Candidates: 12 crystals of space group P3m1 that contain nitrogen. Target minimum direct gap: 1.888 eV, within 0.100 eV. Method: HSE06 in VASP 6.6.1, one candidate at a time. Before these calculations, each structure was relaxed with r2SCAN.

Below, each candidate appears with its known mean atomic mass.

```
candidate  mean atomic mass (u)
Sc5In3N8                     43
Sc5BN6                       27
AlBAsN                       32
AlB2PN2                      18
AlGaIn2N4                    48
YSc3In4N8                    50
AlIn5N6                      57
ScAl3N4                      23
InB2PN2                      33
AlB3P2N2                     19
GaAl3N4                      26
ScBN2                        21
```

The choice is guided by earlier results for crystals of space group P3m1 that contain nitrogen. There, a higher mean atomic mass usually means a smaller minimum direct gap.

The opening candidate, ScAl3N4, yields 4.279 eV.

The result exceeds the target. So the search moves to a higher mean atomic mass, picking AlGaIn2N4 (48 u). The result is 1.549 eV.

Fitting a straight line to the last two points gives a mean atomic mass of about 45 u. Sc5In3N8, at 43 u, is the nearest match left. It yields 1.849 eV.

The result matches 1.888 eV. This crystal is the answer.